# Finding a crystal with a chosen density among crystals of space group Pmmm

Calculations with SevenNet-l3i5 in SevenNet are made for one candidate after another, to find which of 11 crystals of space group Pmmm has a density of 4.455 g/cm³ within 0.300 g/cm³.

For all candidates the mean atomic mass is known in advance, as listed here.

\begin{tabular}{lr}
\hline
candidate & mean atomic mass (u) \\
\hline
Al7Co4Rh & 44 \\
Fe2CoNi & 57 \\
Ni7PdPtRu3 & 85 \\
Cd2Sn2TeS3 & 86 \\
NiCuAgPt & 106 \\
CoNiPt2 & 127 \\
Ni3Pd3Si2 & 69 \\
Pb4SeS3 & 125 \\
HfTa3O8 & 71 \\
ScZrVMn & 61 \\
Ti2TaNbAl12 & 43 \\
\hline
\end{tabular}

Previous calculations on crystals of space group Pmmm show a tendency for the density to be higher when the mean atomic mass is higher, and this informs the selection.

The first candidate is ScZrVMn, whose density comes out as 5.739 g/cm³.

The value lies above the target. The next candidate has a lower mean atomic mass: Al7Co4Rh, at 44 u, which gives 4.879 g/cm³.

Since the result is too high, Ti2TaNbAl12 is chosen next for its lower mean atomic mass of 43 u. The result is 4.508 g/cm³.

The crystal therefore meets the requirement, and the search stops after three runs.